**The biaxial strain in the (0001) plane at which AlGa7P8 (P3m1) reaches a given density**

At which biaxial strain in the (0001) plane does the density of AlGa7P8 (P3m1) reach 4.09 g/cm³, within 0.01 g/cm³? Calculations with PET-MAD-S 1.6+D3(BJ) in UPET answer this. We are restricted to the settings -3, -2, -1 and 0 %, since these are the only ones for which calculations can be run.

A first calculation at 0 % yields 3.96 g/cm³.

It helps here to recall that stretching a crystal usually lowers its density. The value obtained so far is too low, so the next run uses -2 %, on the side this indicates, and yields 4.09 g/cm³. The result meets the target of 4.09 g/cm³ within the tolerance, which ends the search after two runs.